# Screening of crystals of space group F-43m by longitudinal speed of sound

The task is to find a crystal with a longitudinal speed of sound of 8.695 km/s, within 0.200 km/s, among 8 crystals of space group F-43m. Calculations run one by one with LDA in CP2K.

Known mean nearest-neighbour distances from earlier calculations, listed by candidate:

| candidate | mean nearest-neighbour distance (Å) |
|---|---|
| RbKAlAgF6 | 2.077 |
| SiGeO4 | 1.613 |
| ZrSiO4 | 1.668 |
| TiSiO4 | 1.641 |
| ZnIn4CdO8 | 2.112 |
| CsRbAgSbCl6 | 2.803 |
| SiCO4 | 1.398 |
| SnSiO4 | 1.647 |

The search relies on earlier results for crystals of space group F-43m. In these, the longitudinal speed of sound is mostly lower where the mean nearest-neighbour distance is larger.

First: ZnIn4CdO8. Result: 5.673 km/s. The value is too low, so the search moves to a smaller mean nearest-neighbour distance. SiGeO4 has 1.613 Å, and its result is 8.751 km/s. The target was 8.695 km/s. This crystal meets it. No further candidates are needed.